This section seeks, among 10 crystals of three elements, a crystal whose minimum direct gap equals 7.34 eV to within 0.08 eV, with each candidate calculated in turn using HSE03 as implemented in VASP 6.6.1. The mean nearest-neighbour distance of each candidate, known from earlier calculations, is listed in the following table.

| candidate | mean nearest-neighbour distance (Å) |
|---|---|
| HfSiS4 (I4_1/amd) | 2.1999 |
| AlAgS2 (P3m1) | 2.4121 |
| CuBiS2 (I-42d) | 2.4489 |
| HfSiO4 (I4_1/amd) | 1.7031 |
| AlAgO2 (P3m1) | 1.9762 |
| AlAgSe2 (P3m1) | 2.5495 |
| Sc3GaN4 (Cmmm) | 2.1942 |
| CuInS2 (I-42d) | 2.3814 |
| Sc3AlN4 (Cmmm) | 2.1745 |
| AlAgTe2 (P3m1) | 2.7608 |

Previous results for crystals of three elements suggest an opposing trend: where the mean nearest-neighbour distance is larger, the minimum direct gap is mostly smaller, and the search draws on this.

The first candidate is Sc3GaN4, and its minimum direct gap is calculated to be 1.36 eV.

The result lies below the target, so the next candidate should have a smaller mean nearest-neighbour distance. This is HfSiO4, whose mean nearest-neighbour distance is 1.7031 Å, and it yields 7.33 eV.

This is accordingly the crystal that the search set out to find.